Runs with PET-OMAD-S in UPET 0.3.1 are used to pin down the share of Ca replaced by Pb at which the volume per atom of CaS (rock salt) equals 24.2 Å³, to within 0.2 Å³. For reference, the available settings are 0, 25, 50, 75 and 100 %, and no others.

The first run, at 100 %, gives 25.7 Å³.

As the opening run used the end-most setting and the result was too high, the search can only go one way from here. 75 % gave 25.0 Å³.

On a straight line through the last two results, the target would lie at about 46 %. The nearest setting to hand is 50 %. It gives 24.2 Å³.

That is near enough to 24.2 Å³. Search finished after three runs.